# Matching a prescribed minimum direct gap within a set of crystals of space group Pmm2

The question is which of 14 crystals of space group Pmm2 has a minimum direct gap of 2.79 eV, within 0.10 eV. I calculate the minimum direct gap for one candidate at a time with HSEsol in VASP. The crystal structures were relaxed beforehand with PBEsol.

I use the known mean atomic mass of each candidate, given in this table:

```
candidate    mean atomic mass (u)
Mg2ZrSiO6                   26.39
GaInAsP                     72.61
Sr2HfTiO6                   49.76
GaIn3Sb3As                 106.80
BaZrSnPbO6                  65.05
Mg2ZrTiO6                   28.37
BaSrTi2O6                   41.67
Ba3SrSn4O12                 58.32
Sr2TiSnO6                   43.78
ZrTiPb2O6                   64.95
ZrHfTi2O8                   41.12
YAgSO                       61.21
NaYSO                       39.99
HfTiPb2O6                   73.68
```

Among crystals of space group Pmm2, a higher mean atomic mass has mostly gone with a smaller minimum direct gap in earlier results. I let this guide my choice.

Run 1: GaInAsP, with a minimum direct gap of 1.06 eV. The value is below the target. I move to Sr2TiSnO6, whose mean atomic mass is lower (43.78 u), and obtain 4.19 eV. Drawing a straight line through the last two results gives a mean atomic mass of about 56.68 u for the target. Of those left, Ba3SrSn4O12 is closest, at 58.32 u. The result is 2.81 eV. This crystal is the one I was looking for, so the search ends here.